### Screening lithium-doped crystals that contain oxygen for a target gap between filled and empty levels

Among 14 lithium-doped crystals that contain oxygen, one was sought whose gap between filled and empty levels came to 4.01 eV, to within 0.20 eV. The candidates were calculated one by one with r2SCAN, using VASP 6.6.1. Previous calculations supplied the distance to the site's neighbours of all candidates, which are set out in the following table.

| candidate | crystal structure | defect | mean distance to neighbours (Å) |
|---|---|---|---|
| MgScGaO4 | R3m | Li-doped, cell of 28 atoms | 1.99 |
| NaNO3 | R-3c | Li-doped, cell of 40 atoms | 2.19 |
| Mg2Sn3O8 | P6_3mc | Li-doped, cell of 26 atoms | 2.19 |
| NaLaTi2O6 | I-42m | Li-doped, cell of 40 atoms | 2.73 |
| ZnO | wurtzite | Li-doped, cell of 36 atoms | 1.97 |
| AlCuO2 | R-3m | Li-doped, cell of 28 atoms | 1.85 |
| Na2Ta4O11 | R-3c | Li-doped, cell of 34 atoms | 2.54 |
| Na3ClO | Pm-3m | Li-doped, cell of 40 atoms | 1.92 |
| BeO | P4_2/mnm | Li-doped, cell of 32 atoms | 1.83 |
| Na3BiO4 | P2/c | Li-doped, cell of 32 atoms | 2.35 |
| MgZn3O4 | P3m1 | Li-doped, cell of 32 atoms | 1.98 |
| Mg3ZnO4 | Pm-3m | Li-doped, cell of 32 atoms | 2.14 |
| Na2MoO4 | spinel | Li-doped, cell of 28 atoms | 2.27 |
| Na2MgC2O6 | R-3 | Li-doped, cell of 44 atoms | 2.38 |

Previous results had indicated that, among lithium-doped crystals that contain oxygen, a larger distance to the site's neighbours usually meant a larger gap between filled and empty levels, and candidates were chosen with this in view. The search began with Li-doped ZnO, which gave 0.00 eV. As the value was below the target, Li-doped Na2Ta4O11 was calculated next, having a larger distance to the site's neighbours, 2.54 Å. It gave 3.93 eV. It was thus the crystal that had been looked for, with a result matching the target of 4.01 eV.